### Search among crystals of two elements for a given Grüneisen parameter

Among 10 crystals of two elements, one with a Grüneisen parameter of 1.556 (within 0.020) is sought. Candidates are calculated one after the other with PBEsol in VASP 6.6.1.

For each candidate, bulk modulus is already known from earlier calculations and is listed here:

| candidate | structure | bulk modulus (GPa) |
|---|---|---|
| LiAl | Fd-3m | 49.91 |
| SrPd2 | cubic Laves | 96.50 |
| PdGe2 | fluorite | 114.78 |
| CuSe2 | Pa-3 | 79.28 |
| YIn | CsCl type | 63.83 |
| IrRu | WC type | 372.29 |
| RuS2 | Pa-3 | 197.30 |
| LaCu5 | P6/mmm | 112.27 |
| K3As | P6_3/mmc | 14.25 |
| HfOs | CsCl type | 245.57 |

Among crystals of two elements, bulk modulus and Grüneisen parameter mostly rise together according to earlier results. This trend was used to pick the next candidate. K3As was calculated first and gives 1.343. To bring the result up, SrPd2 was tried, having a higher bulk modulus of 96.50 GPa. It gives 1.788. A straight line through the last two results puts the target at a bulk modulus of about 53.62 GPa. Of the remaining candidates, LiAl comes nearest (49.91 GPa), and it gives 1.341. From a straight line through the two most recent results, a bulk modulus of about 72.32 GPa is expected to meet the target. CuSe2, with 79.28 GPa, is nearest among those left and yields 1.560. The target is met by CuSe2, which gives 1.560. In total, four runs were needed.